The biaxial strain in the (0001) plane at which the in-plane stress of Y3C2Br (P-3m1) equals 3.30 GPa, to within 0.30 GPa, is found by calculations in VASP 6.6.1 with LDA. The set of settings for which results can be obtained is limited to -1.5, -0.75, +0.75 and +1.5 %.

The first run, at -1.5 %, gives -3.57 GPa.

The current result is too low. It is known that more stretching needs more tensile stress. The search therefore moves to -0.75 %, which yields -1.76 GPa.

A straight line through the last two runs reaches the target at about +1.35 %. The nearest available setting is +1.5 %, which gives 3.34 GPa.

The tolerance is met, so no further run is needed.